The aim is to find the strain along [100] under uniaxial stress at which the density of Si4Ge3C (Amm2) reaches 3.84 g/cm³, within 0.01 g/cm³. Calculations with PBEsol in GPAW are used to answer this. Only the settings -3, -1.5, 0, +1.5 and +3 % were available for the runs.

The first run, at −1.5 %, gives 3.92 g/cm³.

At this point the result is too high. It is known that stretching a crystal usually lowers its density. This points the search toward +1.5 %, where the value is 3.87 g/cm³.

A linear estimate from the last two results places the target near +3.3 %, so the next run is at +3 %, the closest available setting. It yields 3.84 g/cm³.

This meets the target of 3.84 g/cm³ within the tolerance, so the search stops after three runs.